To find a crystal with a mean nearest-neighbour distance of 2.09 Å (tolerance 0.02 Å) among 8 crystals that contain ruthenium, we calculated candidates individually with PBEsol in VASP 6.6.1. Known values of the mean atomic mass for all candidates are given in the following table.

```
candidate            mean atomic mass (u)
SrCaHfRuO6 (I-4)                       50
Ba2SrRu3O9 (P4/mmm)                    54
CoNi4Ru3 (P2/m)                        75
Co6PdRu (Pmm2)                         70
Al2CoRu (I4mm)                         53
RhRu2 (P-3m1)                         102
CoIr2RuSi8 (P4mm)                      64
Al3Cu3Ru4 (C2/m)                       68
```

Earlier results for crystals that contain ruthenium show that those with a higher mean atomic mass mostly have a larger mean nearest-neighbour distance, and this trend guided the choice of candidates. We began with CoNi4Ru3, whose mean nearest-neighbour distance comes out as 2.51 Å. Being too high, the value calls for a lower mean atomic mass. For SrCaHfRuO6, with 50 u, the result is 2.09 Å. Accordingly, this is the crystal being sought, found after two runs.